Finding a crystal with a wanted elastic constant C33 among crystals that contain lead

Target: an elastic constant C33 of 36.9 GPa, within 8.0 GPa, among 13 crystals that contain lead. Candidates are computed one by one using MACE-MPA-0 in MACE. The formation energy of each candidate is known from earlier calculations and listed below.

| candidate | formation energy (eV/atom) |
|---|---|
| SiSn2Pb7 (R3m) | 0.288 |
| CdPbTeSe (P3m1) | -0.407 |
| HfRuPb2O6 (P4/mmm) | -1.885 |
| ZnAu2Sn2Pb (R3m) | -0.122 |
| Si2PbN4 (I-42d) | -0.324 |
| ZnPb6Se7 (R-3m) | -0.526 |
| Zn4PbS5 (I-4m2) | -0.681 |
| Si2Ge3Pb (I-4m2) | 0.156 |
| Li2SnPb (P4/mmm) | -0.294 |
| Be3PbO4 (P-62c) | -2.369 |
| Rh3Pb2Te2 (R-3m) | -0.226 |
| BaSrPb2O6 (P4/mmm) | -1.800 |
| ZnPbCl6 (R-3) | -0.852 |

The choice is guided by earlier results for crystals that contain lead: where the formation energy is higher, the elastic constant C33 is mostly lower.

1. The search begins with HfRuPb2O6, at 287.3 GPa.
2. Too high. Next is SiSn2Pb7, with the higher formation energy of 0.288 eV/atom, giving 42.4 GPa.

That is within tolerance. This crystal is the one looked for, and the search ends.